### Target band gap: a search among crystals that contain phosphorus

Among 8 crystals that contain phosphorus, we look for one whose band gap lies within 0.06 eV of 0.76 eV. The calculations use ABINIT at the PBE+D3(BJ) level, one candidate at a time. These calculations start from structures that had already been relaxed with PBE.

The candidates, with their known values of mean atomic mass, are as follows.

```json
[
  {"candidate": "In2AsP", "structure": "R3m", "mean atomic mass (u)": 83.88},
  {"candidate": "AlIn5P2N4", "structure": "Cm", "mean atomic mass (u)": 59.92},
  {"candidate": "Al3GaIn2P6", "structure": "P31m", "mean atomic mass (u)": 47.18},
  {"candidate": "Al6SbAs3P2", "structure": "Cm", "mean atomic mass (u)": 47.53},
  {"candidate": "Al2AsP", "structure": "R3m", "mean atomic mass (u)": 39.96},
  {"candidate": "Al4SbP3", "structure": "R3m", "mean atomic mass (u)": 40.33},
  {"candidate": "AlB2SbP2", "structure": "P3m1", "mean atomic mass (u)": 38.72},
  {"candidate": "In4SbAs2P", "structure": "Pmm2", "mean atomic mass (u)": 95.23}
]
```

The search draws on a trend seen in earlier results for crystals that contain phosphorus, where a higher mean atomic mass mostly comes with a smaller band gap.

The first candidate is Al3GaIn2P6, with a calculated band gap of 1.55 eV. The result lies above the target. We therefore move to a higher mean atomic mass and try AlIn5P2N4 (59.92 u), which gives 0.00 eV. Linear estimate for the mean atomic mass at the target: about 53.67 u. Nearest remaining candidate: Al6SbAs3P2, at 47.53 u, giving 1.29 eV. After three runs, the workflow stops without finding a suitable crystal. The rule that guided the search, taken together with the values obtained, places the required mean atomic mass between 47.53 u and 59.92 u. No untried candidate lies within that interval. The nearest value came from Al6SbAs3P2, with 1.29 eV.